Finding the biaxial strain in the (111) plane that gives MgS (rock salt) a chosen mean nearest-neighbour distance

Let me now determine at which biaxial strain in the (111) plane the mean nearest-neighbour distance of MgS (rock salt) equals 2.6418 Å to within 0.0010 Å. I calculate it with PET-OMat-S, running UPET 0.3.1. For this question I work with the settings 0, +0.75, +1.5 and +2.25 % only, because those are the ones at which a run can be done.

The first run, at +1.5 %, gives 2.6328 Å.

I have a value that is too low. Because stretching a crystal usually moves its atoms apart, the next setting to try is +2.25 %, and it yields 2.6425 Å. This is close enough to the target of 2.6418 Å, and the search ends after two runs.